Here we look for the biaxial strain in the (001) plane at which the density of Ba2SnO4 (I4/mmm) equals 6.495 g/cm³, within 0.010 g/cm³, based on PBE calculations in GPAW 26.7.0. Runs are available only at the following settings: -3.6, -2.4, -1.2 and 0 %.

The first calculation is done at −3.6 % and comes out at 6.694 g/cm³.
The value so far is too high. Since stretching a crystal usually lowers its density, the next setting to try is −2.4 %, and it gives 6.594 g/cm³.
A linear estimate from the last two runs points to about −1.2 %. The run is made at −1.2 %, the nearest available setting, and yields 6.494 g/cm³.
That is within the tolerance, so the search ends here.